At what biaxial strain in the (0001) plane does the density of Si2GeSn (P31m) come to 4.505 g/cm³, within 0.010 g/cm³? To answer this, we ran calculations with PBEsol in the unnamed plane-wave code at a sequence of settings. Our runs are restricted to -3, -2, -1 and 0 %, which means any answer must come from among these points.

The first run, at 0 %, gave 4.301 g/cm³.

The value obtained so far was too low, and since stretching a crystal usually lowers its density, the search moved to -1 %, which gave 4.372 g/cm³.

A straight line through the last two runs reaches the target at about -2.9 %. The nearest available setting is -3 %, and the run there gave 4.511 g/cm³.

That is close enough to the target of 4.505 g/cm³, and no further runs were needed.

The table below lists all runs described so far, in the order in which they were made.

```
strain (%)  density (g/cm³)
0                     4.301
-1                    4.372
-3                    4.511
```